The target is a strain normal to the plane of 1.761 % for ZrHf2N2 (R-3m), within 0.200 %. I varied the biaxial strain in the (10-10) plane and calculated each setting with PET-OMAD-S in UPET 0.3.1. Any run would have to use one of -2.4, -1.2, +1.2 and +2.4 %.

At -1.2 %, the first result is 0.830 %.

Right now the value is too low. Since a crystal that is stretched in a plane usually gets thinner across it, I moved to -2.4 %. The value there is 1.683 %.

That is close enough to the target of 1.761 %, and I stopped there.